**Among crystals of two elements, a crystal with the wanted transverse speed of sound**

Which of these 8 crystals of two elements has a transverse speed of sound of 1.771 km/s, to within 0.040 km/s? We work through them one at a time with PET-OMat-S in UPET 0.3.1. Earlier calculations give the mean nearest-neighbour distance for each candidate, as listed below.

```
candidate	structure	mean nearest-neighbour distance (Å)
FePd	WC type	2.6712
MgAu	CsCl type	2.8618
VFe	CsCl type	2.4921
CoCu8	I4/mmm	2.5357
NiH	rock salt	1.8564
Ni2Mo	Immm	2.5476
TaNb2	Fmmm	2.8607
YMg	CsCl type	3.2887
```

Earlier results for crystals of two elements show that those with a larger mean nearest-neighbour distance mostly have a lower transverse speed of sound. We use this to guide the choice among the candidates. We begin with FePd and obtain 2.487 km/s. That is too high, so next we take a crystal with a larger mean nearest-neighbour distance: MgAu, whose mean nearest-neighbour distance is 2.8618 Å. It gives 1.787 km/s. That meets the target of 1.771 km/s within the tolerance, and the search stops here.